Searching among crystals of four elements for a given effective hole mass

In this exercise we look among 12 crystals of four elements for one with an effective hole mass of 0.24 mₑ, within 0.06 mₑ. The effective hole mass is calculated for one candidate at a time with revTPSS in VASP. Before these calculations, all structures were relaxed with a different method, PBEsol.

The following table shows the band gap for each candidate, as obtained in earlier calculations.

```json
[
  {"candidate": "HgPb3Te3Se (R3m)", "band gap (eV)": 0.7},
  {"candidate": "LaScBe2O5 (Cc)", "band gap (eV)": 4.4},
  {"candidate": "AlInTeC (R3m)", "band gap (eV)": 0.5},
  {"candidate": "Sc3AlIn2N6 (P3m1)", "band gap (eV)": 0.7},
  {"candidate": "CaMgSO (R3m)", "band gap (eV)": 2.2},
  {"candidate": "SrMgSO (R3m)", "band gap (eV)": 2.4},
  {"candidate": "Al2Ga2B3As7 (I-4m2)", "band gap (eV)": 0.6},
  {"candidate": "Al3Ga2AsP4 (R3m)", "band gap (eV)": 1.4},
  {"candidate": "BaMgSO (R3m)", "band gap (eV)": 2.6},
  {"candidate": "YAlGa2N4 (Pm)", "band gap (eV)": 1.3},
  {"candidate": "HfSi2SnO8 (P3m1)", "band gap (eV)": 3.3},
  {"candidate": "MgPb2SeS2 (P3m1)", "band gap (eV)": 1.0}
]
```

The choice of candidates is guided by earlier results for crystals of four elements, in which a larger band gap mostly comes with a larger effective hole mass.

The first candidate is SrMgSO, and the calculation gives 0.63 mₑ.

Because the value is above the target, we look for a smaller band gap and take Al3Ga2AsP4 (1.4 eV). Its result is 0.32 mₑ.

A straight line through the last two results puts the target at a band gap of about 1.1 eV. Of the candidates left, MgPb2SeS2 is closest, at 1.0 eV. It gives 0.69 mₑ.

Against our expectation, the result for MgPb2SeS2 moved away from the target, a reminder that the band gap is only a rough guide. The search continues. Since we are above the target, the next candidate should have a smaller band gap. We choose AlInTeC, whose band gap is 0.5 eV, and get 0.15 mₑ.

A straight line through the last two results puts the target at a band gap of about 0.6 eV. Nearest remaining: Al2Ga2B3As7 (0.6 eV), which gives 0.20 mₑ.

With this result the search is over, because this crystal is the one being sought.